**Strain along a shortest lattice vector under uniaxial stress needed to reach a target ionisation energy in Al2GaIn3Te2Se4 (single layer)**

For Al2GaIn3Te2Se4 (single layer), the question is which strain along a shortest lattice vector under uniaxial stress gives an ionisation energy of 5.602 eV, within 0.008 eV. Calculations with PBEsol, run in VASP, are used to answer it. For this question, results exist at 0, +0.75, +1.5 and +3 % only.

We begin at 0 %, where the calculation gives 5.519 eV.

Run one used an extreme setting and fell short of the target. With only one direction left to try, +0.75 % came next and gave 5.601 eV.

Since this lies within the tolerance, the search is finished.